The aim is to find the biaxial strain in the (001) plane that brings the minimum direct gap of SnSiO4 (Cmmm) to 2.20 eV, to within 0.02 eV. Each run is a calculation with PBEsol in VASP. Calculations are available only at -0.75, 0, +0.75 and +1.5 %.

At 0 %, the first calculation gives 2.07 eV. Too low so far. A second run at +1.5 % is needed to see which way to go, and it gives 1.84 eV. The last two runs, joined by a straight line, point to about −0.85 %. The nearest setting on offer is −0.75 %. It gives 2.20 eV. The result is within the tolerance, and with that the search is complete after three runs.